We look for the biaxial strain in the (001) plane that brings the in-plane stress of Pd8Mo (I4/mmm) to -3.513 GPa, allowing a deviation of 0.300 GPa. Each run uses HSE06 in the unnamed plane-wave code. The available settings are -1.5, -0.75, +0.75 and +1.5 %, and no other values can be run.

A first run is made at +1.5 %, and it gives 2.610 GPa. It is known that more stretching needs more tensile stress. Since the value so far is too high, this points the search toward +0.75 %, and that setting gives 1.444 GPa.

The result improved without reaching the target. Continuing in the same direction to -0.75 % yields -1.717 GPa. The linear estimate from the last two runs is about -1.60 %. The closest setting we can use is -1.5 %, and there the result is -3.687 GPa. This meets the target of -3.513 GPa within the tolerance, and the search ends.

The runs described so far are summarised in the following table, in the order they were made.

```json
[
  {"strain (%)": 1.5, "in-plane stress (GPa)": 2.610},
  {"strain (%)": 0.75, "in-plane stress (GPa)": 1.444},
  {"strain (%)": -0.75, "in-plane stress (GPa)": -1.717},
  {"strain (%)": -1.5, "in-plane stress (GPa)": -3.687}
]
```